At which biaxial strain in the (100) plane does the mean nearest-neighbour distance of Al3GaB2P6 (Cm) come to 2.1364 Å, within 0.0020 Å? Calculations with PET-MAD-S 1.6 in UPET answer this. Calculations can be run only at the following settings: -4.5, -3, -1.5 and 0 %.

The first run, at 0 %, gives 2.1474 Å.

The value so far is too high. Since stretching a crystal usually moves its atoms apart, the next run moves to -1.5 %, which gives 2.1354 Å.

This meets the tolerance, and no further runs are needed.